At what pressure does the lattice parameter b of BiSbTe2O2 (Cmmm) reach 11.619 Å, to within 0.030 Å? We answer this with PET-OMat-S calculations in UPET. Since calculations could be done at 0, 1.5, 3, 4.5 and 6 GPa only, the question must be answered among these values.

Starting at 0 GPa, we find 11.967 Å. 1.5 GPa is the next choice: the value is too high, and pressure usually shortens the lattice parameters. It yields 11.784 Å. The linear estimate from the last two runs is about 2.9 GPa. The nearest setting we can use is 3 GPa, giving 11.633 Å. This lies within the tolerance, so 11.619 Å counts as reached after three runs in total.